At which strain along the line at right angles to a shortest lattice vector under uniaxial stress does the minimum direct gap of In2SeS (single layer) come to 1.624 eV, within 0.020 eV? Calculations with PBEsol+D3, performed in SIESTA, are used to answer this. The geometries were taken from an earlier relaxation with PBEsol. Only the following settings can be evaluated: 0, +1, +2 and +4 %.

An initial run is made at 0 % and gives 1.935 eV. With the first run at the limit of the range giving too high a value, the remaining settings all lie on one side of it. Of these, +1 % is taken next. The result is 1.865 eV. Drawing a straight line through the two most recent results gives an estimate of about +4.4 %. At +4 %, the nearest setting available, the value is 1.635 eV. The result agrees with the target of 1.624 eV within the tolerance, so no further runs are needed.